This section searches 10 crystals that contain lanthanum for a volume per atom of 30.12 Å³ within 0.70 Å³. Each candidate is calculated in turn with PBE in VASP.

We start from the known mean atomic mass of the candidates, listed below.

| candidate | structure | mean atomic mass (u) |
|---|---|---|
| LaSiO | P-6m2 | 61.0 |
| LaTiH3 | P4/mmm | 38.0 |
| La2Y2O | I4mm | 94.3 |
| La6N | P4/mmm | 121.1 |
| LaAgS2 | P4/mmm | 77.7 |
| La5N | P6/mmm | 118.1 |
| LaBe2 | P4/mmm | 52.3 |
| La3LuO2 | I4/mmm | 103.9 |
| La3O2 | Pm-3m | 89.7 |
| RbLaSn3 | R3m | 116.1 |

Earlier results establish a rule that holds for crystals that contain lanthanum: the mean atomic mass and the volume per atom mostly rise together. This rule steers the search.

The first candidate is La3O2, and its volume per atom comes out as 22.92 Å³. The value falls short of the target, so we move to RbLaSn3, whose mean atomic mass of 116.1 u is higher. It gives 47.27 Å³. Drawing a straight line through the two latest results, we expect the target at a mean atomic mass of about 97.5 u. We take La2Y2O, at 94.3 u the closest left, and obtain 29.89 Å³. The value lies within the tolerance, so this is the crystal in question and no further candidates need checking.